I searched for the biaxial strain in the (001) plane that gave Sn4Se3S5 (Cm) a density of 5.02 g/cm³ within 0.01 g/cm³, calculating each setting with PBE+D3(BJ) in VASP. The calculations could only be run at 0, +0.75, +1.5 and +2.25 %.

Starting at 0 %, I got 5.09 g/cm³. With the result too high, I used the fact that stretching a crystal usually lowers its density to pick the side of the next step. +0.75 % gave 5.05 g/cm³.

A linear estimate from the previous two points gave about +1.31 %. I ran the nearest available setting, +1.5 %, which gave 5.02 g/cm³. Since that was close enough to 5.02 g/cm³, no further runs were needed.

Below is the full list of runs, in the same order as they were made.

```
strain (%)	density (g/cm³)
0	5.09
0.75	5.05
1.5	5.02
```